I tried to determine the pressure at which AlBAs2 (R3m) reaches a density of 4.416 g/cm³, allowing a deviation of 0.040 g/cm³. All runs were done with PBEsol in GPAW. Runs were possible only at 0, 5, 10, 15 and 20 GPa, so I had to choose from these values.

For a starting point I chose 10 GPa. This gave 4.708 g/cm³. Because pressure raises the density, and my value was too high, I tried 0 GPa next and obtained 4.287 g/cm³. From a linear estimate based on the last two runs, the target should be at about 3.1 GPa. I ran the closest available setting, 5 GPa, and got 4.508 g/cm³. Neither 0 GPa nor 5 GPa gives a result within the tolerance of the target, although the target of 4.416 g/cm³ lies between their results and the two settings are neighbours. The best I could get was 4.508 g/cm³ with 5 GPa. A straight line between the two results reaches the target at roughly 2.9 GPa.

For reference, the table gives each of these runs in the sequence I ran them.

\begin{tabular}{lr}
\hline
pressure (GPa) & density (g/cm³) \\
\hline
10 & 4.708 \\
0 & 4.287 \\
5 & 4.508 \\
\hline
\end{tabular}